The question is which strain along the line at right angles to a shortest lattice vector under uniaxial stress brings the minimum direct gap of WS2 (single layer) to 1.925 eV, within 0.010 eV. Each run uses GFN1-xTB in tblite. Available settings for runs: 0, +0.8, +1.6 and +3.2 %, and none in between.

The first run, at 0 %, gives 2.159 eV. The first run used the extreme setting and gave a value that is too high, so only settings on one side remain. The next is +1.6 %, which gives 2.054 eV. A straight line through the last two runs reaches the target at about +3.57 %. The nearest available setting, +3.2 %, gives 1.931 eV. That meets the target of 1.925 eV within tolerance. The search stops here, after three runs.

Table of runs, in order of execution:

| strain (%) | minimum direct gap (eV) |
|---|---|
| 0 | 2.159 |
| 1.6 | 2.054 |
| 3.2 | 1.931 |